# Determination of the biaxial strain in the (100) plane yielding a specified band gap for ZnBeTeSe (Pmm2)

A band gap of 2.080 eV, within 0.020 eV, was sought for ZnBeTeSe (Pmm2) by varying the biaxial strain in the (100) plane. All runs were performed with G0W0@PBE in VASP. Relaxation of the crystal structures had been carried out with PBE+D3(BJ) before these calculations. The settings available for the runs are limited to 0, +1.2, +2.4 and +3.6 %.

The search was begun at 0 %, where 2.311 eV was obtained. With the first run placed at the end of the range and its value found to be too high, the settings on one side were excluded. The calculation at +2.4 % followed and gave 2.090 eV. This result is within the tolerance, so the search was concluded.